**Finding a crystal with a given change in volume per atom among antimony-doped crystals**

Task: find which of 13 antimony-doped crystals had a change in volume per atom of 6.568 %, within 0.200 %. The change in volume per atom was calculated with LDA in VASP, one candidate at a time.

Known from previous calculations, the distance to the site's neighbours of the candidates was as follows.

| candidate | crystal structure | defect | mean distance to neighbours (Å) |
|---|---|---|---|
| MgZnO2 | P-4m2 | Sb-doped, cell of 32 atoms | 2.16 |
| Si3Sn | R3m | Sb-doped, cell of 28 atoms | 2.56 |
| AlGa4As3P2 | R3m | Sb-doped, cell of 30 atoms | 2.55 |
| WMo3N4 | P-3m1 | Sb-doped, cell of 32 atoms | 2.37 |
| NbSiC2 | P6_3mc | Sb-doped, cell of 32 atoms | 2.12 |
| Pd | fcc | Sb-doped, cell of 27 atoms | 2.74 |
| SiO2 | P3_221 | Sb-doped, cell of 27 atoms | 1.96 |
| Si5GeN8 | I-4 | Sb-doped, cell of 28 atoms | 2.09 |
| ZrTaNb2N4 | P3m1 | Sb-doped, −2.4% biaxial strain in the (0001) plane, cell of 32 atoms | 2.32 |
| Mg2ZnO3 | P-3m1 | Sb-doped, +1.2% biaxial strain in the (0001) plane, cell of 24 atoms | 2.26 |
| PbO2 | Pbcn | Sb-doped, cell of 24 atoms | 2.02 |
| Si2GeSn3N8 | Pm | Sb-doped, cell of 28 atoms | 2.01 |
| SiGe2Sn | P3m1 | Sb-doped, cell of 36 atoms | 2.60 |

Previous results for antimony-doped crystals had shown that the change in volume per atom was mostly smaller where the distance to the site's neighbours was larger. This was used to pick candidates. The first crystal calculated was Sb-doped PbO2, with a result of 0.195 %. Since the value was too low, the next candidate needed a smaller distance to the site's neighbours. Sb-doped SiO2, at 1.96 Å, was run and gave 6.544 %. Its result lay within the tolerance, so this was the crystal looked for. The search ended after two runs.